For Al2AsP (P3m1), the pressure is varied until the lattice parameter c comes within 0.005 Å of 12.877 Å. All runs use GFN1-xTB in tblite 0.8.0. No setting other than 0, 0.5, 1, 1.5 and 2 GPa is open for a run.

At 0 GPa, the first result is 12.905 Å. The value so far is too high. It is known that pressure usually shortens the lattice parameters. The next setting is therefore 0.5 GPa. It gives 12.876 Å. That is within the allowed distance from 12.877 Å. The search is complete. Interpolating between runs gives about 0.483 GPa for exactly 12.877 Å.